The biaxial strain in the (110) plane required for the density of CsSnBr3 (cubic perovskite) to reach 4.327 g/cm³, within a tolerance of 0.005 g/cm³, is located by a series of PET-OMAD-S runs in UPET. The accessible settings were limited to -1, -0.5, 0, +0.5 and +1 %, and no intermediate values were considered.

The first run, at +0.5 %, gives 4.255 g/cm³. The value obtained so far was too low. Since stretching a crystal usually lowers its density, the search was moved to -0.5 %, where 4.301 g/cm³ was obtained.

The target is estimated at roughly -1.07 % by a straight line through the last two points. The calculation is performed at the nearest available setting, -1 %, giving 4.325 g/cm³. With this value, the target of 4.327 g/cm³ is reached within the tolerance after three runs, and the search was stopped.